Strain along [010] under uniaxial stress required for a target uniaxial stress in NbFeSn2O6 (Pmm2)

The strain along [010] under uniaxial stress at which the uniaxial stress of NbFeSn2O6 (Pmm2) reaches 0.83 GPa, within 0.20 GPa, is sought by calculations with rev-vdW-DF2 in VASP 6.6.1. Only the settings -1.6, -0.8, +0.8 and +1.6 % are available for runs.

The initial calculation is performed at -0.8 % and yields -0.86 GPa. Because more stretching needs more tensile stress, and the value so far is too low, the search was moved to +1.6 %. A value of 1.68 GPa was found. From a straight line through the two most recent results, the target is expected near +0.80 %. At +0.8 %, the closest available setting, 0.84 GPa is obtained. With this, 0.83 GPa is reached within the tolerance, and no further setting is tried.